Screening crystals of space group Cmcm for a chosen minimum direct gap

The question is which of 9 crystals of space group Cmcm has a minimum direct gap of 1.22 eV, within 0.10 eV. The minimum direct gap is calculated for one candidate at a time with PBE in the unnamed plane-wave code.

Here are the values of formation energy for the candidates, all from earlier calculations:

| candidate | formation energy (eV/atom) |
|---|---|
| Cu2O | -0.299 |
| LiH2ClO | -1.371 |
| Ag2SiO3 | -1.371 |
| Ga2O3 | -1.540 |
| YAl2N3 | -1.042 |
| KTaO3 | -2.481 |
| TaAgO3 | -1.915 |
| YGa2N3 | -0.437 |
| LiTaO3 | -2.567 |

Earlier results for crystals of space group Cmcm show that those with a higher formation energy mostly have a smaller minimum direct gap, which helps guide the choice of the next candidate. Starting with Ag2SiO3, the calculation gives 1.03 eV. The value falls short, so the next choice is Ga2O3, whose formation energy of -1.540 eV/atom is lower. Its result is 1.26 eV. This is the one we were after, which ends the search after two runs.